**Target work function in films that contain silicon: a candidate search**

A work function of 5.06 eV, with a tolerance of 0.07 eV, is to be found among 13 films that contain silicon. Each candidate is calculated separately with PBEsol in VASP 6.6.1.

Values of mean nearest-neighbour distance known from earlier calculations are listed below for each candidate:

```
candidate,crystal structure,film,mean nearest-neighbour distance (Å)
TaAlSi(001),–,"8 Å, Al at the surface",2.671
Fe2NiSi(110),F-43m,7.9 Å,2.372
ZrPtSi2(010),Pmc2_1,6.9 Å,2.506
TiSi(100),Cmmm,10.8 Å,2.607
Ni2PtSi3(001),–,"8 Å, Pt at the surface",2.287
Ni3Mo2Si4(111),–,"9 Å, Mo at the surface",2.312
TiNiSi(110),half-Heusler,9.8 Å,2.328
PtSi(010),Pnma,9.0 Å,2.378
ReSi(001),P2_13,9.5 Å,2.435
Mg2PtSi(10-10),P6_3/mmc,11.1 Å,2.559
Ni2Pd3PtSi3(010),Amm2,5.3 Å,2.311
Ni2Si(111),antifluorite,12.1 Å,2.247
CoNiSi4(101),P4/mmm,9.2 Å,2.289
```

Earlier results for films that contain silicon indicate that those with a larger mean nearest-neighbour distance mostly have a smaller work function, and the choice was guided by this. For TaAlSi(001), taken as the first candidate, 3.22 eV is obtained. As the result is below the target, CoNiSi4(101) was chosen next for its smaller mean nearest-neighbour distance (2.289 Å). This gives 5.07 eV. This crystal is thus the one that was sought, found after two runs.